BaCaTi2O6 (Imm2): finding the biaxial strain in the (001) plane that gives the wanted in-plane stress

Question: at which biaxial strain in the (001) plane does the in-plane stress of BaCaTi2O6 (Imm2) reach 6.23 GPa, within 0.70 GPa? Calculations with MACE-MPA-0+D3(BJ) in MACE 0.3.16 are used to find out. We can set up runs at -2, -1, +1 and +2 % and at no other setting.

Beginning with +1 %, the value comes out at 3.45 GPa.

So far the value is too low. Known from physics: more stretching needs more tensile stress. Next run uses +2 % and gives 6.61 GPa. Close enough to 6.23 GPa. Stopped after two runs.